# Finding the strain along [001] under uniaxial stress that gives Nb2O5 (Pmmn) a chosen band gap

The question here is at which strain along [001] under uniaxial stress the band gap of Nb2O5 (Pmmn) reaches 1.97 eV, to within 0.02 eV. We answer it with PBEsol calculations in the unnamed code. Runs were not possible at arbitrary settings. We could use -2, -1, 0, +1 and +2 % and no others.

A first run at 0 % returns 2.19 eV. We are above the target. To learn which way to go, we need a second run, and at −2 % it gives 1.98 eV. This result meets the target within the tolerance, so we stopped the search at this point.